Search for the pressure at which Be2PtRu (P4/mmm) reaches a given density

The search looks for the pressure that brings the density of Be2PtRu (P4/mmm) to 12.26 g/cm³ within 0.02 g/cm³, using r2SCAN+rVV10 calculations in the unnamed code. Runs are possible only at 0, 2, 4, 6 and 8 GPa.

The first run, at 0 GPa, gives 12.02 g/cm³. It is known that pressure raises the density. As the value so far is too low, 2 GPa is chosen next and yields 12.12 g/cm³. A straight line through the last two runs reaches the target at about 4.8 GPa. The nearest available setting, 4 GPa, gives 12.22 g/cm³.

Not far enough yet. The run at 8 GPa, further in the same direction, gives 12.40 g/cm³. Next run at 6 GPa, between 4 GPa and 8 GPa, which bracket the target. It gives 12.31 g/cm³. The search ends without a match: the results for 4 GPa and 6 GPa, adjacent settings, lie on either side of 12.26 g/cm³, yet both miss the tolerance. 4 GPa comes closest, giving 12.22 g/cm³. Interpolating linearly between them gives about 4.9 GPa.

All runs from the steps above are collected here in the order of execution.

<table>
<tr><th>pressure (GPa)</th><th>density (g/cm³)</th></tr>
<tr><td>0</td><td>12.02</td></tr>
<tr><td>2</td><td>12.12</td></tr>
<tr><td>4</td><td>12.22</td></tr>
<tr><td>8</td><td>12.40</td></tr>
<tr><td>6</td><td>12.31</td></tr>
</table>